Matching a desired work function within films that contain magnesium

Among 11 films that contain magnesium, we look for one with a work function of 4.060 eV within 0.070 eV. The work function is calculated for one candidate at a time with r2SCAN in VASP.

For each candidate, the mean nearest-neighbour distance has been calculated before. These values are summarised in the table that follows.

| candidate | crystal structure | film | mean nearest-neighbour distance (Å) |
|---|---|---|---|
| Mg2Cu2SnSb(100) | Pmn2_1 | 6.5 Å | 2.6067 |
| MgZn2CdO4(010) | Amm2 | 12.0 Å | 1.9472 |
| Mg4Ni3(110) | C2/m | 11.4 Å | 2.4718 |
| MgZn2(10-10) | P6_3/mmc | 8.9 Å | 2.6857 |
| MgCuSb(110) | half-Heusler | 6.5 Å | 2.6027 |
| MgZnO2(010) | Cmmm | 11.7 Å | 1.9126 |
| MgZr(11-20) | R-3m | 7.6 Å | 2.9583 |
| LiMgPdSn(110) | F-43m | 6.8 Å | 2.7105 |
| Mg2Cu(010) | Fddd | 4.5 Å | 2.5256 |
| YMgTl(10-10) | P-62m | 19.4 Å | 3.0104 |
| Mg2Cu3Si(10-10) | P6_3/mmc | 8.6 Å | 2.5201 |

For films that contain magnesium, earlier results link the mean nearest-neighbour distance to the work function. Those with a larger mean nearest-neighbour distance mostly have a smaller work function. The search makes use of this trend.

The first candidate is MgZn2CdO4(010), with a work function of 5.440 eV. Too high a result calls for a larger mean nearest-neighbour distance. The candidate MgZn2(10-10), at 2.6857 Å, gives 3.965 eV. A straight line through the last two results puts the target at a mean nearest-neighbour distance of about 2.6381 Å. Of the remaining candidates, Mg2Cu2SnSb(100) comes nearest, with 2.6067 Å. It gives 4.195 eV. The search ended without a match after three runs. Based on the results so far and the search rule, the sought crystal should have a mean nearest-neighbour distance between 2.6067 Å and 2.6857 Å. None of the untried candidates falls in this range. The closest result was that of MgZn2(10-10), with 3.965 eV.